Which biaxial strain in the (001) plane brings the band gap of SnSiO4 (P2) to 5.617 eV, give or take 0.006 eV? The calculations below, done with GLLB-SC in GPAW, settle it. Before these runs, all structures were relaxed with PBEsol. Runs were only possible at -2, -1, 0, +1 and +2 %, so the answer is limited to those points.

Starting at 0 %, the result is 5.569 eV. That is too low, and one run doesn't show which way to go, so the second run is at +2 %. It gives 5.630 eV. The target lies between the results at 0 % and +2 %, so the next run is at +1 %, in between. It gives 5.602 eV. No setting hits the target. The target of 5.617 eV lies between the results for +1 % and +2 %, two neighbouring settings, but neither is within tolerance. The closest is +2 % at 5.630 eV, and a straight line between the two results reaches the target at about +1.5 %.

Below is each run mentioned above, listed in the order it was made.

```
strain (%)  band gap (eV)
0                   5.569
2                   5.630
1                   5.602
```